This section searches 8 crystals of space group P3m1 that contain arsenic for a minimum optical phonon frequency of 52.5 cm⁻¹, with a tolerance of 2.0 cm⁻¹. The minimum optical phonon frequency of each candidate is computed in turn with SIESTA 5.4.2 at the PBE+D3(BJ) level. For each candidate, the volume per atom is already known from earlier calculations and is shown in the table.

```
candidate	volume per atom (Å³)
Ga2SbAs	26.38
Mg2AsCl	22.84
GaAlAs2	23.17
Ga2InSbAs2	27.37
Al2SbAs	26.25
MgCd2AsP	21.03
Ga2AsP	21.89
In2SbAs	32.21
```

Earlier results for crystals of space group P3m1 that contain arsenic show that those with a larger volume per atom mostly have a lower minimum optical phonon frequency. This was used to guide the choice.

In2SbAs is calculated first. Its minimum optical phonon frequency is 30.2 cm⁻¹.

Too low a value calls for a smaller volume per atom. The next candidate, Ga2InSbAs2 with 27.37 Å³, gives 31.2 cm⁻¹.

The value is below the target, and GaAlAs2, with a smaller volume per atom of 23.17 Å³, is tried next. It gives 60.7 cm⁻¹.

The value is above the target, and Al2SbAs, with a larger volume per atom of 26.25 Å³, is tried next. It gives 53.6 cm⁻¹.

With this result the search is complete: this crystal is the one required.